This memo tracks a search on LuAuSn (P6_3mc). The pressure is varied until the density is 12.93 g/cm³ within 0.04 g/cm³. All runs use WC in SIESTA 5.4.2. Results can be obtained only for 0, 1.5, 3, 4.5 and 6 GPa.

We begin at 0 GPa and get 12.20 g/cm³. Current result: too low. From physics, pressure raises the density. So the search moves to 3 GPa. Result: 12.57 g/cm³. By a straight line through the last two results, the target lies at about 5.9 GPa. Closest setting: 6 GPa. It gives 12.91 g/cm³. That meets the target of 12.93 g/cm³ within the tolerance. No further runs are needed.